There are 9 crystals of space group P3m1 to choose from. We want one whose maximum zone-centre phonon frequency without LO shift is 1078.8 cm⁻¹, to within 20.0 cm⁻¹. The maximum zone-centre phonon frequency without LO shift is calculated for each candidate in turn, with MACE at the MACE-MPA-0 level. Earlier calculations give the mean nearest-neighbour distance of each candidate. The table below lists them.

| candidate | mean nearest-neighbour distance (Å) |
|---|---|
| WMoSi2C4 | 1.92 |
| AgSbSO | 2.31 |
| HfTa3As2C2 | 2.38 |
| Al3SbAsP | 2.46 |
| NiCu2Ir | 2.54 |
| Zn3HgSeS3 | 2.41 |
| Mn3CdSe4 | 2.60 |
| AlInB2N4 | 1.68 |
| Zn3CdS4 | 2.38 |

We pick candidates using earlier results for crystals of space group P3m1. In that group, a larger mean nearest-neighbour distance mostly means a lower maximum zone-centre phonon frequency without LO shift.

First up is HfTa3As2C2, with a maximum zone-centre phonon frequency without LO shift of 418.6 cm⁻¹. The result is below the target. The next candidate should have a smaller mean nearest-neighbour distance. We take AlInB2N4, whose mean nearest-neighbour distance is 1.68 Å, and get 1091.4 cm⁻¹. This is the crystal the search was after. It took two runs to find it.